We search 10 films that contain cadmium for one with an electron affinity of 3.259 eV within 0.060 eV, calculating the electron affinity with PBEsol in GPAW 26.7.0 for one candidate at a time. A relaxation with r2SCAN provides the crystal structures used here.

For each candidate, the band gap is known from earlier calculations and appears in the table below.

<table>
<tr><th>candidate</th><th>crystal structure</th><th>film</th><th>band gap (eV)</th></tr>
<tr><td>Cd3TeSeS(100)</td><td>Imm2</td><td>4.4 Å</td><td>1.81</td></tr>
<tr><td>Cd4TeSeS2(010)</td><td>Cm</td><td>6.4 Å</td><td>1.76</td></tr>
<tr><td>Cd3SeS2(100)</td><td>Imm2</td><td>10.4 Å</td><td>1.43</td></tr>
<tr><td>ZnBeCdSe3(11-20)</td><td>P3m1</td><td>4.0 Å</td><td>2.69</td></tr>
<tr><td>Zn2CdS3(100)</td><td>Cmc2_1</td><td>17.8 Å</td><td>1.96</td></tr>
<tr><td>BeCd4Te3Se2(010)</td><td>Cm</td><td>4.3 Å</td><td>2.34</td></tr>
<tr><td>HgCdTe2(11-20)</td><td>R3m</td><td>9.4 Å</td><td>0.96</td></tr>
<tr><td>MgCd2Te2Se(010)</td><td>Cm</td><td>9.0 Å</td><td>1.77</td></tr>
<tr><td>ZnCdO2(11-20)</td><td>P3m1</td><td>5.1 Å</td><td>1.08</td></tr>
<tr><td>Cd2Sn3O8(110)</td><td>C2/m</td><td>10.9 Å</td><td>1.06</td></tr>
</table>

In earlier results for films that contain cadmium, the electron affinity is mostly smaller where the band gap is larger. This guides which candidate we examine next.

1. We start with MgCd2Te2Se(010), whose electron affinity comes out at 3.912 eV.
2. Since the result is too high, the next candidate has a larger band gap. For BeCd4Te3Se2(010) (2.34 eV), we obtain 3.300 eV.

The result identifies this crystal as the one sought.